Searching sheets that contain hafnium for a chosen band gap

Using r2SCAN+D3(BJ) in VASP 6.6.1, we will calculate the band gap of 12 sheets that contain hafnium one by one until we find one at 1.39 eV, allowing a deviation of 0.04 eV.

Before we start, let's look at the mean nearest-neighbour distance of each candidate, as found in earlier calculations.

| candidate | form | mean nearest-neighbour distance (Å) |
|---|---|---|
| ZrHf2TiSe8 | 2 layers | 2.613 |
| Hf3Te2Se3S | single layer | 2.665 |
| Zr2HfTiSe8 | single layer | 2.628 |
| Hf2SnS6 | 2 layers | 2.521 |
| ZrHfS4 | single layer | 2.545 |
| HfSn2S6 | 2 layers | 2.551 |
| HfS2 | 2 layers | 2.536 |
| HfSn3S8 | single layer | 2.556 |
| ZrHf2Se2S4 | single layer | 2.567 |
| Zr2HfSnS8 | 2 layers | 2.542 |
| Hf2Se3S | 3 layers | 2.598 |
| Hf4Se3S5 | single layer | 2.563 |

Here a trend helps: among sheets that contain hafnium, a larger mean nearest-neighbour distance mostly goes with a smaller band gap, according to earlier results. This guides which candidate to try next. The first candidate is HfSn3S8, and its band gap comes out as 1.19 eV. This is too low, so a crystal with a smaller mean nearest-neighbour distance is taken next: HfS2, with 2.536 Å. It gives 1.59 eV. Using a straight line through the two latest results, the estimate is a mean nearest-neighbour distance of about 2.546 Å. Of the candidates left, ZrHfS4 (2.545 Å) is closest, and its result is 1.54 eV. That is too high, so next is a crystal with a larger mean nearest-neighbour distance: HfSn2S6, at 2.551 Å. It gives 1.37 eV. Here we have found the crystal we wanted, after four runs.